We now use UPET 0.3.1 and PET-OMat-S to find out at what share of Si replaced by Al the lattice parameter c of Si3N4 (P6_3/m) comes to 2.941 Å, allowing a tolerance of 0.001 Å. You cannot pick any setting you like, though. A run can be carried out at 0, 5.56, 8.33 and 16.67 % only.

At 0 %, the first run comes out at 2.924 Å.

Because the first run was already at an extreme setting and came out too low, only settings in the other direction remain. We therefore move to 8.33 %, which gives 2.941 Å.

This is within the tolerance, so we can stop. At 8.33 % we have 2.941 Å, after two runs in total.